This search aims to find which of 12 crystals of space group Pmmm that contain silicon reaches a density of states near the Fermi level of 0.48 states/eV per atom, to within 0.01 states/eV per atom. The calculations use PBE in SIESTA, one crystal after another.

What earlier calculations tell us about the mean nearest-neighbour distance of the candidates is summarised in this table.

| candidate | mean nearest-neighbour distance (Å) |
|---|---|
| Ti3TaSi4 | 2.61 |
| Hf2TiTaSi4 | 2.64 |
| Hf2TiVSi4 | 2.60 |
| Ti2SiGe | 2.64 |
| TiPtSi2 | 2.62 |
| Zr3HfSi4 | 2.74 |
| ZrTi2NbSi4 | 2.62 |
| Ti2NbVSi4 | 2.57 |
| Ti3VSi4 | 2.58 |
| Ti2TaPdSi4 | 2.59 |
| Hf2VMoSi4 | 2.58 |
| NbPtSi2 | 2.69 |

Past results for crystals of space group Pmmm that contain silicon suggest that a larger mean nearest-neighbour distance mostly comes with a lower density of states near the Fermi level. The search leans on that tendency when picking candidates.

The search starts with Ti2SiGe, which gives 0.62 states/eV per atom. The value lies above the target. A larger mean nearest-neighbour distance is needed, and Zr3HfSi4, with 2.74 Å, gives 0.48 states/eV per atom. That falls inside the tolerance, so this is the crystal the search set out to find.